The search for a specified minimum direct gap among crystals that contain oxygen

Among 13 crystals that contain oxygen, we seek one with a minimum direct gap of 1.76 eV (within 0.20 eV). Candidates are calculated singly, with RPBE+D3 in GPAW 26.7.0, until one meets this. The geometries were not relaxed with the method used here but beforehand with PBE. As a guide, the table below shows the mean atomic mass of each candidate, known beforehand.

| candidate | structure | mean atomic mass (u) |
|---|---|---|
| SnSiO4 | P2_1 | 35.13 |
| AlGa2InO6 | R3 | 37.72 |
| SrPbO3 | Cmcm | 68.56 |
| LiMg6GaO8 | P4/mmm | 21.91 |
| MgZnAl4O8 | F-43m | 23.26 |
| NaBiO2 | C2/c | 65.99 |
| Mg2In2O5 | C2/m | 39.80 |
| Mg2Ga2O5 | P2_1/m | 29.78 |
| RbNaBi2O4 | C2 | 73.80 |
| RbBe2BO3F2 | R32 | 22.26 |
| RbKBi2O4 | C2 | 75.82 |
| MgZnO2 | R-3m | 30.42 |
| Mg2B2O5 | P-1 | 16.69 |

Among crystals that contain oxygen, a higher mean atomic mass has mostly gone together with a smaller minimum direct gap in earlier results, and this is used to choose among the candidates. For the first candidate, SrPbO3, the minimum direct gap comes out at 0.90 eV. That is too low, so the next candidate is a crystal with a lower mean atomic mass: Mg2In2O5, whose mean atomic mass is 39.80 u. It gives 1.89 eV. The result fits the target, so this is the crystal in question. In all, two runs were made.